Calculations with LDA in FLEUR were used to find the biaxial strain in the (0001) plane at which the Fermi velocity of Ca2P (R-3m) came to 2.891 ×10⁵ m/s, to within 0.008 ×10⁵ m/s. The calculations used structures previously relaxed with r2SCAN+D3(BJ). Runs were available for -1.5, -1, -0.5 and 0 %, and only for these.

A first run was made at 0 %. It gave 2.838 ×10⁵ m/s. Next came -1 %, which gave 2.945 ×10⁵ m/s. It was chosen because the first run, made at an extreme setting, had given a value that was too low, leaving settings on one side only.

Taking a straight line through the previous two runs, the target lay at about -0.50 %. -0.5 % was the nearest setting available and gave 2.891 ×10⁵ m/s. This was within the tolerance, and the search ended after three runs.